For PtW3 (Pm-3n), the share of W replaced by Ta giving a density of 20.0 g/cm³ within 0.1 g/cm³ is sought through PET-OMAD-S calculations in UPET. Within this study, simulations are restricted to 0, 16.7, 66.7, 83.3 and 100 %.

At 66.7 %, the initial calculation yields 18.7 g/cm³. Below target after one run, the search continues at 0 %, with a result of 20.0 g/cm³. Since this matches the target of 20.0 g/cm³ within the tolerance, no further runs are needed.